Problem: at which pressure does the volume per atom of ScNi2 (cubic Laves) reach 13.020 Å³, within 0.040 Å³? Calculations with r2SCAN in VASP 6.6.1 answer this. Only the following settings are available: 0, 2.5, 5 and 10 GPa.

The first run, at 0 GPa, gives 13.422 Å³. Here the value is too high. It is known that pressure lowers the volume per atom, so 5 GPa is chosen next. The run gives 13.020 Å³. The search therefore ends here, after two runs, with a result close enough to 13.020 Å³.